## Finding the strain along [001] under uniaxial stress that gives NbH2 (fluorite) a target basal-plane product of resistivity and mean free path

The target here is a basal-plane product of resistivity and mean free path of 8.416 ×10⁻¹⁶ Ω m² for NbH2 (fluorite), accepted within 0.050 ×10⁻¹⁶ Ω m². Runs at different values of the strain along [001] under uniaxial stress are calculated with r2SCAN in the unnamed plane-wave code until one meets it. Calculations are possible at -2.4, -1.2, +1.2 and +2.4 %. Settings in between these values are not covered.

At -2.4 %, the first calculation gives 7.645 ×10⁻¹⁶ Ω m². Because the first run was made at an extreme setting and came out too low, every remaining choice lies on one side of it. The workflow therefore moves to -1.2 %, and this run returns 7.862 ×10⁻¹⁶ Ω m². A straight line through the last two runs reaches the target at about +1.9 %. The nearest available setting is +2.4 %, which gives 8.644 ×10⁻¹⁶ Ω m². The last two results define a straight line that reaches the target at about +1.4 %. Since the closest setting available is +1.2 %, the next run uses it and gives 8.416 ×10⁻¹⁶ Ω m². That is close enough to the target of 8.416 ×10⁻¹⁶ Ω m², and the search stops after four runs.